**Density of InSb (zinc blende) and the share of In replaced by Al required for a given value**

The density of InSb (zinc blende) is to be brought to 4.5 g/cm³, within 0.1 g/cm³, by adjusting the share of In replaced by Al. Each run is a PBE calculation in Quantum ESPRESSO. The settings open to calculation are restricted to 0, 25, 50, 75 and 100 %.

At 50 %, the starting point, the result is 4.8 g/cm³. The value exceeds the target. As one run does not reveal the direction, 75 % is tried next, giving 4.5 g/cm³. This falls within the tolerance of the target, so the search ends.